Here we search 10 films with (0001) faces for a surface energy of 0.941 J/m², to within 0.070 J/m². Each candidate is calculated in turn with PET-MAD-S 1.6, using UPET.

Here is the mean nearest-neighbour distance for each candidate, taken from earlier calculations.

| candidate | crystal structure | film | mean nearest-neighbour distance (Å) |
|---|---|---|---|
| SnO2(0001) | P3_121 | 10.4 Å | 1.9376 |
| AlMoSi(0001) | P3_212 | 8.8 Å | 2.5618 |
| Hf3Sb(0001) | P6_3/mmc | 10.3 Å | 3.0436 |
| VSi2(0001) | P6_422 | 6.3 Å | 2.4587 |
| NbGe2(0001) | P6_222 | 11.4 Å | 2.6479 |
| MoSi2(0001) | P6_222 | 4.4 Å | 2.4965 |
| Te(0001) | P3_121 | 13.9 Å | 2.7609 |
| Mg2PtSn(0001) | P6_3/mmc | 12.6 Å | 2.7263 |
| Pb(0001) | hcp | 17.5 Å | 3.4445 |
| Ti4Al3(0001) | P6_3/m | 4.5 Å | 2.7360 |

The choice is guided by a trend seen earlier for films with (0001) faces: those with a larger mean nearest-neighbour distance tend to have a lower surface energy. Candidate one is VSi2(0001), and it gives 2.345 J/m². Too high, so the next pick has a larger mean nearest-neighbour distance. That is Pb(0001), at 3.4445 Å, and it comes out at 0.312 J/m². A linear estimate from the last two results points to a mean nearest-neighbour distance of about 3.1395 Å. The closest remaining candidate is Hf3Sb(0001) (3.0436 Å), which gives 1.547 J/m². The search ends without a match. Based on the results so far and the rule guiding the search, the wanted crystal should have a mean nearest-neighbour distance between 3.0436 Å and 3.4445 Å, but none of the untried candidates falls in that range. The closest result was Hf3Sb(0001)'s, at 1.547 J/m². This took three runs in total.